# Locating a wanted band gap among crystals that contain magnesium

Among 13 crystals that contain magnesium, the search looks for a band gap of 2.2 eV, within 0.2 eV. Each candidate receives its own calculation with LAK in VASP 6.6.1. The calculations use crystal structures relaxed beforehand with another method, PBEsol. For every candidate, the mean atomic mass is already known and appears in the table.

\begin{tabular}{lrr}
\hline
candidate & structure & mean atomic mass (u) \\
\hline
RbLaMg4As4 & P2/m & 62 \\
Mg3Sb2 & P-3m1 & 63 \\
MgZnCdO3 & Cm & 42 \\
Mg4ReN4 & P-43m & 38 \\
MgGeAs2 & I-42d & 62 \\
Mg2SiSnN4 & I-4 & 31 \\
KNa3Mg4Sb4 & I4mm & 58 \\
ScAlMgO4 & R3m & 23 \\
Mg5ZnO6 & Cmmm & 24 \\
Y2MgNiAu & Cmmm & 92 \\
Mg2ZrHfO6 & Fm-3m & 41 \\
SrMgHfTiO6 & Pmm2 & 43 \\
Mg6As3P & R-3m & 40 \\
\hline
\end{tabular}

The search relies on a trend from earlier results for crystals that contain magnesium: where the mean atomic mass is higher, the band gap is mostly smaller. The first candidate is Mg5ZnO6. Its band gap is 3.8 eV. That is too high, so the next candidate has a higher mean atomic mass: SrMgHfTiO6, with a mean atomic mass of 43 u. It gives 3.4 eV. The value is too high, so KNa3Mg4Sb4, with a higher mean atomic mass of 58 u, comes next and gives 1.5 eV. After three runs, the search stops with no crystal found. The results and the guiding rule give the wanted crystal a mean atomic mass between 43 u and 58 u, yet none of the untried candidates lies there. KNa3Mg4Sb4 comes closest, with 1.5 eV.